Among 17 crystals that contain sulfur, one was sought with a Debye temperature of 282.2 K, within 6.0 K. The SevenNet-l3i5 calculations, run in SevenNet 0.13.0, took one candidate at a time. Each candidate's mean atomic mass was already available and is listed below.

\begin{tabular}{lrr}
\hline
candidate & structure & mean atomic mass (u) \\
\hline
FeTeS & Pmn2\_1 & 72 \\
Y4As2S3 & P-6m2 & 67 \\
In3Te2S & P-3m1 & 105 \\
CoPdSO & R3m & 53 \\
CdS & wurtzite & 72 \\
Sn2Se3S & R-3m & 84 \\
TiGe2S2O4 & P1 & 36 \\
Cu2Pt2Te3S & I4/mmm & 117 \\
PtSn3Se2S6 & C2 & 75 \\
Pb2SeS & C2/m & 131 \\
Pb4SeS3 & P2/c & 125 \\
Zn2Cd2SeS3 & Cm & 66 \\
Zn6Be2TeSeS6 & Pm & 51 \\
Si4Se7S & C2 & 58 \\
Pt4SeS3 & Pm-3m & 119 \\
Y2Si2S7 & C2/m & 42 \\
LiTi2SbS6 & R3 & 42 \\
\hline
\end{tabular}

This rule held for crystals that contain sulfur in earlier results: those with a higher mean atomic mass mostly had a lower Debye temperature. It shaped the order of the search.

Cu2Pt2Te3S was calculated first. Its Debye temperature came to 216.0 K. Since the value was below the target, Sn2Se3S was tried next, with a lower mean atomic mass of 84 u. The result was 184.3 K. Sn2Se3S went against the rule of thumb and moved the result away from the target. Other factors besides the mean atomic mass were at work, and the search continued. Since the value was below the target, TiGe2S2O4 was tried next, with a lower mean atomic mass of 36 u. The result was 285.0 K. With that result, the search had found its crystal after three runs.